Target: an ionisation energy of 4.42 eV, tolerance 0.05 eV, among 9 films with (100) faces. The calculations use PBE in SIESTA and treat one candidate at a time.

Each candidate already has a calculated band gap. The values are these:

```
candidate       crystal structure             film  band gap (eV)
Si3GeSn2(100)                Imm2  4.2 Å, H-capped           1.39
Pd2TeSe3(100)                P2_1           18.2 Å           0.43
SiGe(100)                    Pnma  9.8 Å, H-capped           0.68
InAlN2(100)                Pna2_1            8.6 Å           1.00
In3Sb2As(100)               I-4m2            6.9 Å           0.40
Sr2HfSnO6(100)               I4/m            8.7 Å           2.38
GeSe2(100)                   Fdd2            6.9 Å           1.16
LuYV2O8(100)                I-4m2            3.6 Å           3.18
Al4N3F3(100)                   C2            8.2 Å           2.43
```

The choice follows a trend seen in earlier results for films with (100) faces. Those with a larger band gap mostly have a higher ionisation energy.

For Sr2HfSnO6(100), the first candidate, the calculation gives 5.65 eV. Since the value is too high, we choose SiGe(100), whose band gap is smaller at 0.68 eV. Its result is 4.39 eV. That is within the tolerance, so this crystal is the one sought. The search stops here.